The question considered here is which thickness of a film with (11-20) faces gives MgZn3Se2S2 (P3m1) a band gap of 2.507 eV, to within 0.040 eV. It is answered with PBEsol+D3(BJ) calculations carried out in SIESTA. The structures used here are those obtained from a previous relaxation with PBE. The set of settings at which calculations were possible is limited to 4, 6, 8 and 10 Å.

Calculated at 10 Å, the value is 2.346 eV. A value that is too low at an extreme setting leaves only one direction open. Accordingly, 6 Å was examined next, and it gave 2.647 eV. With the target bracketed by the runs at 6 Å and 10 Å, the next calculation is made at 8 Å, within that interval, yielding 2.529 eV. The target is thus reached within the tolerance, and the search ends here.